# Tuning the minimum direct gap of GaB2N3 (Imm2) through the biaxial strain in the (001) plane

The aim of this part of the work was to locate the biaxial strain in the (001) plane for which the minimum direct gap of GaB2N3 (Imm2) equals 3.035 eV within a tolerance of 0.006 eV. The calculations were carried out with PBEsol in SIESTA 5.4.2. Since runs are possible only at -1.6, -0.8, 0, +0.8 and +1.6 %, the answer is restricted to these values.

The first calculation, at 0 %, gives 3.093 eV. As this exceeds the target and the direction of the dependence was not yet known, we made a second run at -1.6 % and obtained 3.162 eV.

From a linear estimate through the previous two runs, the target should lie at about +1.34 %. The closest setting that can be used is +1.6 %, and it gives 3.037 eV. This value lies within the tolerance, so the search was complete after three runs.